### Finding the biaxial strain in the (001) plane at which Si2Ge (I-4m2) reaches a target density

The aim is to find the biaxial strain in the (001) plane at which Si2Ge (I-4m2) has a density of 3.41 g/cm³, within 0.01 g/cm³. Each run is an LDA calculation in VASP. The choice of setting is restricted to -1, -0.5, 0, +0.5 and +1 %.

The search begins at 0 %, which gives 3.45 g/cm³. Because stretching a crystal usually lowers its density, a value that is too high calls for a move toward +0.5 %. That run gives 3.43 g/cm³.

The last two results, joined by a straight line, reach the target at about +1.00 %. At +1 %, the nearest available setting, the result is 3.41 g/cm³. This is within the tolerance, and the search ends after three runs.